Using PBEsol in Quantum ESPRESSO 7.5, we search for the pressure that brings the lattice parameter c of LaFeO3 (R-3c) to 13.10 Å, accepting any result within 0.01 Å. We can run the calculation at 0, 4, 8 and 12 GPa, but not at settings between these values.

The first run, at 12 GPa, gives 12.88 Å. Our current value was too low. Physics helps here: pressure usually shortens the lattice parameters. That fixes the side of the next setting, 4 GPa, and the run there gave 13.02 Å. A straight line through the last two runs reaches the target at about -0.6 GPa. The nearest setting available is 0 GPa, and it gives 13.11 Å. The value is within the tolerance, and we stopped the search at this point, after three runs in total.